Which share of As replaced by Sb brings the lattice parameter a of GaAs (wurtzite) to 4.32 Å? We accept results within 0.02 Å. Each run is done with the unnamed plane-wave code at the r2SCAN level. The list of possible settings is fixed: 0, 25, 50, 75 and 100 %. Runs at other settings are not possible.

The search begins at 50 %, with a result of 4.16 Å.
The result lies below the target. A second run at 75 % should show the direction. It gives 4.24 Å.
A straight line through the last two runs reaches the target at about 100 %. The nearest available setting is 100 %, which gives 4.32 Å.
That is within the tolerance of the target. The search ends here.